## Crystals that contain titanium: finding a match for a target density

We're looking among 12 crystals that contain titanium for one with a density of 7.203 g/cm³, to within 0.200 g/cm³. We work through them one by one, using r2SCAN in VASP. We start from the mean atomic mass of each candidate, which is already known:

| candidate | structure | mean atomic mass (u) |
|---|---|---|
| TiVGe4 | F222 | 64.89 |
| TiGa | P4/mmm | 58.80 |
| TiNb3CN3 | P4/mmm | 47.58 |
| TiWN2 | R-3m | 64.93 |
| Mg2HfTiO6 | Fm-3m | 37.10 |
| TiSi2 | fluorite | 34.68 |
| Ti3Nb2C2N3 | Imm2 | 39.55 |
| Ti2W2SiC3 | P-3m1 | 65.94 |
| Ti2Al3PtRu4 | R3m | 77.60 |
| TiAl2RuW | I4mm | 77.35 |
| HfTi2VO8 | C222 | 37.76 |
| Ti3AlCu2 | Pmmn | 49.61 |

Earlier results for crystals that contain titanium show that those with a higher mean atomic mass mostly have a higher density. We can use that to guide the choice.

First up is TiGa: 6.300 g/cm³. This is too low. A crystal with a higher mean atomic mass is next. This is TiWN2, with a mean atomic mass of 64.93 u. It gives 10.979 g/cm³. Fitting a straight line through the last two results, we'd want a mean atomic mass of roughly 59.98 u. TiVGe4 comes closest among the rest at 64.89 u. It gives 7.102 g/cm³. This one meets the target of 7.203 g/cm³ within the tolerance, which makes it the crystal we were after.